### Determination of the pressure at which PtIrGe2 (Pmn2_1) attains a specified lattice parameter b

This entry determines, by calculations with PBEsol in VASP, the pressure that brings the lattice parameter b of PtIrGe2 (Pmn2_1) to 5.5096 Å within 0.0030 Å. Results can be obtained at 0, 3, 6, 9 and 12 GPa and at no other setting.

The search begins at 12 GPa, which gives 5.4586 Å.

Given that pressure usually shortens the lattice parameters, a value that is too low points towards 9 GPa. The run at that setting gives 5.4749 Å.

A straight line through the last two runs reaches the target at about 2.6 GPa. The nearest available setting, 3 GPa, gives 5.5091 Å.

That result lies within the tolerance, and the search is complete.